Target: density of SiGe4SnPb2 (Amm2) equal to 6.14 g/cm³ within 0.01 g/cm³, varying biaxial strain in the (010) plane. Method PBE, code unnamed. The setting can only take the values -1.5, -0.75, 0, +0.75 and +1.5 %.

I began at 0 % and got 6.01 g/cm³.
The value so far is too low. Since stretching a crystal usually lowers its density, the next setting to try is −0.75 %, which gives 6.07 g/cm³.
Fitting a line through the last two results puts the target near −1.62 %. I ran the nearest setting, −1.5 %: 6.14 g/cm³.
That is close enough to 6.14 g/cm³ to be within the tolerance, so no further runs are needed.